The search seeks, among 12 crystals of space group R3m, one with an elastic constant C11 of 75.59 GPa to within 10.00 GPa, calculating each candidate in turn with PET-OMat-S in UPET 0.3.1.

Earlier calculations give the following volumes per atom for the candidates.

```
candidate   volume per atom (Å³)
ZrVSiC                    13.897
MgIrAs2                   23.921
AlInSbN                   22.159
Ta2Si3C5                  11.984
GeSn2C                    22.819
SrTiNi2Bi2                23.067
Zn5AlAgSn                 18.240
HfTiSi                    19.266
ZnPtP2                    19.732
MgIn3Pt2                  22.172
Y2Ni2SiTe                 20.086
ZrNbMoC2                  13.335
```

In earlier results for crystals of space group R3m, those with a larger volume per atom mostly showed a lower elastic constant C11. Candidates are chosen with this in mind.

Starting with MgIn3Pt2, the result is 111.86 GPa. The value is too high. MgIrAs2 is calculated next, because its volume per atom of 23.921 Å³ is larger. The result is 68.37 GPa. This crystal is therefore the one sought, and the search ends.